We calculate the density of 8 crystals of space group P6_3/mmc that contain beryllium one after another, with PET-OMAD-S in UPET 0.3.1, until one lands within 0.300 g/cm³ of 4.938 g/cm³. Already known for each candidate is the mean atomic mass, listed here:

```
candidate	mean atomic mass (u)
Mg3Be	20
NaBeAs	36
MnBe2	24
Hf3Be	136
ZrBeSi	43
TaBeSi	73
HfBeSi	72
TiBeSi	28
```

Among crystals of space group P6_3/mmc that contain beryllium, earlier results show that a higher mean atomic mass mostly goes with a higher density. This guides the choice.

1. The first calculation treats Hf3Be and yields 12.307 g/cm³.
2. That is too high, so the next candidate has a lower mean atomic mass: ZrBeSi, at 43 u. It gives 4.989 g/cm³.

The value falls within the tolerance, which makes this the crystal the search looks for.